**Dependence of the minimum direct gap of Al2GaIn3N6 (Cm) on strain along [100] under uniaxial stress**

For Al2GaIn3N6 (Cm), the aim is a minimum direct gap of 0.646 eV within 0.006 eV, reached by varying the strain along [100] under uniaxial stress. The runs use PBEsol in SIESTA. Runs can be carried out at -3, -2, -1 and 0 %, and at no other setting.

The first run, at 0 %, gives 0.767 eV. The value from the first run, made at the end of the available range, is too high. The search accordingly moves to the settings that remain on one side, beginning with −2 %, which gives 0.690 eV. A straight line through the last two runs reaches the target at about −3.1 %. The nearest available setting is −3 %, which gives 0.646 eV. This satisfies the tolerance, which concludes the search.